## Films with (0001) faces: which one has the wanted surface energy

The target is a surface energy of 0.333 J/m², with a tolerance of 0.070 J/m². There are 11 films with (0001) faces to choose from. Each surface energy comes from a PET-OMAD-S calculation in UPET. Each candidate has a known mean nearest-neighbour distance from previous calculations. The table shows these values.

| candidate | crystal structure | film | mean nearest-neighbour distance (Å) |
|---|---|---|---|
| HfPd3(0001) | P6_3/mmc | 7.0 Å | 2.738 |
| Ga3Pt2(0001) | P-3m1 | 15.8 Å | 2.549 |
| Cu(0001) | hcp | 8.3 Å | 2.512 |
| GaMoSi(0001) | P3_212 | 11.0 Å | 2.544 |
| GaP(0001) | R-3m | 19.3 Å | 2.304 |
| Li3Ga2(0001) | R-3m | 9.2 Å | 2.573 |
| Ge3N4(0001) | P6_3/m | 7.7 Å | 1.794 |
| Nb3Te4(0001) | P6_3/m | 3.6 Å | 2.713 |
| BaSn3(0001) | P6_3/mmc | 10.8 Å | 3.169 |
| Rb3Sb(0001) | P6_3/mmc | 16.7 Å | 3.669 |
| GaInO3(0001) | R-3 | 18.8 Å | 1.988 |

Among films with (0001) faces, a larger mean nearest-neighbour distance usually goes with a lower surface energy. The search uses this to pick the next candidate. Candidate one is GaInO3(0001). Its calculated surface energy is 1.159 J/m². This is too high. So a crystal with a larger mean nearest-neighbour distance is next: Li3Ga2(0001), with 2.573 Å. It gives 1.762 J/m². This goes against the rule of thumb. Li3Ga2(0001) moved the result away from the target. Factors other than the mean nearest-neighbour distance play a part. With the result above the target, we continue with Rb3Sb(0001), whose mean nearest-neighbour distance is larger at 3.669 Å. It gives 0.153 J/m². The value is too low. The next crystal, BaSn3(0001), has a smaller mean nearest-neighbour distance of 3.169 Å. The result is 0.361 J/m². The result is within the tolerance of the target. This crystal is the answer, found after four runs.